The task was to determine at which biaxial strain in the (100) plane SiGe (Pmma) has a strain normal to the plane of -0.84 % to within 0.10 %. I answered it with PBE runs in SIESTA 5.4.2. My runs are restricted to a fixed set of settings, namely -2.4, -1.2, +1.2 and +2.4 %.

I started at -2.4 % and obtained 1.18 %. The last value was too high. Because a crystal that is stretched in a plane usually gets thinner across it, I chose +1.2 % for the next run, and it gave -0.53 %. From a straight line through the last two runs I expected the target near +1.9 %. The run at +2.4 %, the nearest setting, gave -0.88 %. The result lies within the tolerance of the target, so no further runs are needed.